Task: among 13 point defects in crystals that contain gallium, find one with a defect formation energy of 3.832 eV (tolerance 0.200 eV). Method: PET-MAD-S 1.6, in UPET, one candidate per run. For each candidate, the maximum shift of a host atom is already available from earlier calculations:

```
candidate,crystal structure,defect,max. shift of a host atom (Å)
Ga2PN,R3m,"Li interstitial, cell of 29 atoms",0.2
Ga4In2Sb3P3,Pmm2,"Sb-on-In antisite, cell of 24 atoms",0.1
Ga3InAsP3,Cm,"In interstitial, cell of 33 atoms",1.6
GaN,wurtzite,"Ga interstitial, +1% biaxial strain in the (0001) plane, cell of 37 atoms",0.8
LuMgGa3In3,P-4m2,"Mg-on-Lu antisite, cell of 32 atoms",0.0
Ga2TeSe,–,"Ga vacancy (site 2 of 6), sheet, cell of 35 atoms",1.0
Ga5PN4,R3m,"Ga interstitial, cell of 31 atoms",1.5
GaIn2Te3,P-3m1,"Te-on-Ga antisite, cell of 24 atoms",0.1
Al5GaSb6,Pm,"Sb vacancy (site 6 of 6), cell of 23 atoms",0.7
Ga4C,R-3m,"Li interstitial, cell of 31 atoms",0.1
AlGa3P4,Pmm2,"Al-on-Ga antisite (site 2 of 2), cell of 32 atoms",0.0
AlGaInAs3,P3m1,"In-on-Al antisite, cell of 24 atoms",0.1
ZrTi2Ga4,I4/mmm,"Ga vacancy, cell of 27 atoms",0.1
```

Among point defects in crystals that contain gallium, a larger maximum shift of a host atom has mostly gone with a higher defect formation energy in earlier results. The choice of candidate follows this trend.

The first candidate is the Mg-on-Lu antisite in LuMgGa3In3. Its defect formation energy: 1.524 eV.

Below the target, so the choice moves to a larger maximum shift of a host atom. The Sb vacancy in Al5GaSb6 (0.7 Å) gives 3.837 eV.

This meets the target of 3.832 eV, so the search ends with this crystal.